We want to know at which share of Al replaced by In the formation energy of YAl3N4 (Cmmm) comes to -1.418 eV/atom, allowing a deviation of 0.050 eV/atom. Calculations with PW91 in SIESTA give the answer. Calculations are available at 0, 33.3, 66.7 and 100 % and at no other settings.

As a starting point, we take 100 %. The result is -0.442 eV/atom. The first run was made at an extreme setting, and the result was above the target. This leaves settings on one side only. We therefore try 66.7 % next and obtain -0.714 eV/atom. Since the last step fell short of the target, we go on to 0 %. The result is -1.394 eV/atom. That is close enough to -1.418 eV/atom, and no further runs are needed.